Search over the strain along [100] under uniaxial stress for a target uniaxial stress of MgAgN (Pnma)

The aim of this part was to find the strain along [100] under uniaxial stress at which the uniaxial stress of MgAgN (Pnma) reached −1.14 GPa, within 0.10 GPa. To answer this, calculations were run with PBEsol in VASP 6.6.1. Calculations could be done only for the settings -1.6, -0.8, +0.8 and +1.6 %, and no values between or beyond these were available.

At +1.6 %, the first calculation gave 1.06 GPa. At this point the value was too high. From physics, more stretching needs more tensile stress. Following this, +0.8 % was run next and gave 0.54 GPa. A straight line through the last two runs reached the target at about −1.78 %. The nearest available setting was −1.6 %, which gave −1.08 GPa. As this was close enough to −1.14 GPa, the search was finished.

All the runs described above are listed in the table below, in the order in which they were carried out.

| strain (%) | uniaxial stress (GPa) |
|---|---|
| 1.6 | 1.06 |
| 0.8 | 0.54 |
| −1.6 | −1.08 |